# Finding the biaxial strain in the (001) plane that gives GaAgTe2 (I-42d) a chosen volume per atom

The target is a volume per atom of 30.03 Å³ for GaAgTe2 (I-42d), within 0.01 Å³. The setting to vary is the biaxial strain in the (001) plane. Each run uses PBEsol in GPAW. We can run the calculation at 0, +0.5, +1 and +1.5 %, and at no other setting.

First run: at 0 %, the value is 29.75 Å³. The value so far is too low. We know that stretching a crystal usually gives it more volume. The next setting is therefore +0.5 %. It gives 29.85 Å³.

Draw a straight line through the last two points. It meets the target near +1.40 %. At +1.5 %, the closest setting, we get 30.03 Å³. This is within the tolerance. The search ends.